### Elastic constant C11 among crystals that contain carbon

The question was which of 17 crystals that contain carbon had an elastic constant C11 of 60 GPa, within 10 GPa. The elastic constant C11 was calculated for one candidate at a time with PET-OMAD-S in UPET 0.3.1.

Earlier calculations had given the formation energy for each candidate, listed in the table below.

\begin{tabular}{lrr}
\hline
candidate & structure & formation energy (eV/atom) \\
\hline
Rh2W2C & R-3m & -0.0903 \\
W2SiC & P-6m2 & -0.1241 \\
MoSiC2 & P6\_3mc & 0.2730 \\
Hf2Ti2CN3 & R3m & -1.7108 \\
TlCN2 & P6\_3/mmc & 0.3594 \\
Ta2NbC3 & I4/mmm & -0.6722 \\
Zr5HfCN5 & P3m1 & -1.8275 \\
HfTa3C4 & P4/mmm & -0.7894 \\
HfTa3C4 & Pm-3m & -0.7920 \\
Zr2Hf5C7 & I4/mmm & -0.9864 \\
Ta3V2WC6 & P-6 & -0.0574 \\
ZrSi2SnC2 & P3m1 & 0.2657 \\
ZrHfCN & P4/mmm & -1.5212 \\
NbC & rock salt & -0.6261 \\
HfTaCN & P4/mmm & -1.2764 \\
HfVWC2 & R3m & -0.4690 \\
Si3Ge2SnC2 & P3m1 & 0.3378 \\
\hline
\end{tabular}

In earlier results for crystals that contain carbon, those with a higher formation energy tended to have a lower elastic constant C11. Candidates were chosen with this in mind. The first candidate was Rh2W2C, whose elastic constant C11 came out as 462 GPa. Too high. The search moved to a higher formation energy and chose TlCN2, at 0.3594 eV/atom, which gave 53 GPa. This was the crystal sought, and the search ended after two runs.